To determine the share of Zr replaced by Ta that gives ZrC (rock salt) a volume per atom of 10.97 Å³ (within 0.09 Å³), I performed calculations with PET-OMAD-S in UPET 0.3.1. The available data are limited to the settings 0, 25, 50, 75 and 100 %.

The first run, at 50 %, gives 11.70 Å³. This is too high. Since one run does not tell me in which direction to move, I made a second run at 75 %, which gives 11.29 Å³. A linear estimate from the last two results places the target near 95 %. I therefore ran at 100 %, the closest setting available, which gives 10.94 Å³. This lies within the tolerance of the target, so I end the search here, after three runs.